**Looking through crystals of four elements for a target band gap**

Which of 12 crystals of four elements has a band gap of 1.19 eV, within 0.10 eV? We calculate the band gap with HSE06@PBE in GPAW 26.7.0, one candidate at a time. The crystal structures were relaxed beforehand with r2SCAN, a different method from the one used for these calculations. Before the search begins, the mean atomic mass is known for every candidate. The table lists these values.

| candidate | mean atomic mass (u) |
|---|---|
| Mg2ZnCd2O5 (Cm) | 41.88 |
| Cd4TeSeS2 (Amm2) | 90.04 |
| Al2Ga3InN6 (P31m) | 38.50 |
| K3TaNb2O9 (Amm2) | 41.87 |
| Al2GaAs2P (P3m1) | 50.75 |
| ZrGeSn2O8 (Cmm2) | 44.11 |
| MgCdSn2O6 (R3) | 47.01 |
| Mg2Zn3HgS6 (P3m1) | 53.14 |
| MgZn5Al4N8 (C2) | 31.73 |
| AlGa2InAs4 (P-42m) | 72.62 |
| LiAgGeS3 (P2_1) | 47.27 |
| Zr2NbAlO8 (I-4) | 35.86 |

Among crystals of four elements, earlier results suggest that the band gap is mostly smaller when the mean atomic mass is higher. The search makes use of this trend. A first calculation for K3TaNb2O9 gives 3.89 eV. Too high. The next choice is AlGa2InAs4, with a higher mean atomic mass of 72.62 u, and it yields 1.16 eV. With a result this close to 1.19 eV, this crystal is the answer, found after two runs.